## Screening films with (11-20) faces by ionisation energy

There are 12 films with (11-20) faces to choose from. We want one whose ionisation energy is 4.229 eV, within 0.080 eV, and we calculate one candidate at a time with r2SCAN in GPAW 26.7.0. These results rest on structures relaxed with PBE, which is another method than the one used here. We start from values found in earlier calculations. The following table gives the band gap for each candidate.

```
candidate        crystal structure                     film  band gap (eV)
LiAlO2(11-20)                 R-3m                    8.5 Å          4.195
SiGe(11-20)               wurtzite          9.9 Å, H-capped          1.601
CdSiAs2(11-20)                   –   8 Å, As at the surface          0.518
CaCuP(11-20)              P6_3/mmc                    6.1 Å          0.752
Ge2SnTe3(11-20)                  –  13 Å, Sn at the surface          0.321
CaAl2Si2(11-20)              P-3m1                    8.3 Å          0.615
AlP(11-20)                wurtzite                    7.8 Å          2.255
CdGe2Te3(11-20)                  –  13 Å, Cd at the surface          0.641
Li4CdP2(11-20)                R-3m                    8.7 Å          1.258
GaAlAs2(11-20)                 R3m                   10.2 Å          1.137
AlInAsP(11-20)                 R3m                   12.4 Å          1.359
MgCdTe2(11-20)                P3m1                    9.3 Å          2.453
```

Earlier results for films with (11-20) faces show that those with a larger band gap mostly have a higher ionisation energy. We use this to guide the choice. The search opens with LiAlO2(11-20), whose ionisation energy turns out to be 6.147 eV. We are above the target, so the next crystal should have a smaller band gap. Li4CdP2(11-20) fits, with 1.258 eV, and gives 4.388 eV. Following the straight line through the last two results leads to a band gap near 0.993 eV. The best match left is GaAlAs2(11-20), at 1.137 eV. Its value is 5.424 eV. For GaAlAs2(11-20) the value went the wrong way, although the rule of thumb said otherwise. The band gap alone does not decide the outcome, and we continue. We are above the target, so the next crystal should have a smaller band gap. Ge2SnTe3(11-20) fits, with 0.321 eV, and gives 4.210 eV. This crystal meets the target of 4.229 eV. The search took four runs.